To find a surface energy of 2.40 J/m² within 0.05 J/m² among 12 films that contain platinum, the candidates are calculated one by one with EAM in LAMMPS. Earlier calculations give the mean nearest-neighbour distance of each candidate, listed in the following table.

```
candidate       crystal structure    film  mean nearest-neighbour distance (Å)
Pd2Pt(001)                 I4/mmm   5.9 Å                               2.7329
AgAuPt2(010)                 C2/m   5.6 Å                               2.6338
Fe3NiPdPt(010)               Amm2   3.7 Å                               2.5347
FeCoPt(100)                  Imm2   3.9 Å                               2.4937
Ni5Pt(110)                   Pmmm   4.2 Å                               2.5006
Pt2Mo(010)                   Immm   9.8 Å                               2.7144
Ni3CuPt2(001)                P2/m   6.2 Å                               2.4942
Al2Cu2Pt(001)                C2/m  17.8 Å                               2.6009
Co4NiPt2(100)                C2/m   4.2 Å                               2.4753
AlCoAgPt(110)               F-43m   4.3 Å                               2.5994
Fe3CoNiPt(010)               Amm2   3.7 Å                               2.5001
Al3Pt2(0001)                P-3m1  10.5 Å                               2.5752
```

Among films that contain platinum, a larger mean nearest-neighbour distance mostly goes with a smaller value of surface energy, according to earlier results. The search makes use of this.

The search starts with FeCoPt(100), whose surface energy comes out as 2.74 J/m². The result lies above the target. The search therefore moves to Al3Pt2(0001), whose mean nearest-neighbour distance is larger at 2.5752 Å, and obtains 0.86 J/m². A linear estimate from the last two results puts the target near a mean nearest-neighbour distance of 2.5084 Å. The nearest remaining candidate is Ni5Pt(110) (2.5006 Å), which yields 2.08 J/m². Because the result is too low, Ni3CuPt2(001) is calculated next. Its mean nearest-neighbour distance of 2.4942 Å is smaller, and it yields 2.56 J/m². Too high a value calls for a larger mean nearest-neighbour distance, so Fe3CoNiPt(010) (2.5001 Å) follows. It gives 2.21 J/m². Taken together with the rule that guided the search, the results so far place the mean nearest-neighbour distance of the wanted crystal between 2.4942 Å and 2.5001 Å. None of the untried candidates has a mean nearest-neighbour distance in that interval, so the search ends here after five runs. The closest result was that of Ni3CuPt2(001), at 2.56 J/m².